Locating the biaxial strain in the (001) plane that gives LaC2 (I4/mmm) a chosen Drude plasma energy

Target: a Drude plasma energy of 5.94 eV for LaC2 (I4/mmm), within 0.01 eV. The setting varied is biaxial strain in the (001) plane, and each run uses r2SCAN in the unnamed plane-wave code. Each structure had first been relaxed with PBEsol. Only the following settings can be calculated: -1, 0, +1 and +2 %.

A first run at 0 % yields 5.87 eV. The value is too low. With only one run the direction is unknown, so a second run follows at +1 %, giving 5.77 eV. From the last two runs, a linear estimate places the target at roughly −0.7 %. The run at −1 %, the nearest setting, yields 5.94 eV. This is within the tolerance, so the search ends.